# Tuning the mean nearest-neighbour distance of FeNi (P4/mmm) through the strain along [001] under uniaxial stress

To find the strain along [001] under uniaxial stress at which FeNi (P4/mmm) attains a mean nearest-neighbour distance of 2.4364 Å, within 0.0010 Å, we performed a series of EAM calculations with LAMMPS 22 Jul 2025. Since runs are possible only at -2.4, -1.2, 0, +1.2 and +2.4 %, the answer is restricted to these values.

We began at −1.2 %, where the calculation yields 2.4234 Å. It is known that stretching a crystal usually moves its atoms apart. As the current result was too low, this pointed to 0 % as the next setting, and the run there gave 2.4298 Å. Drawing a straight line through the last two points suggests that the target is reached at roughly +1.2 %. At the nearest available setting, +1.2 %, the calculation yields 2.4368 Å. This value lies within the tolerance, so the search was complete after three runs.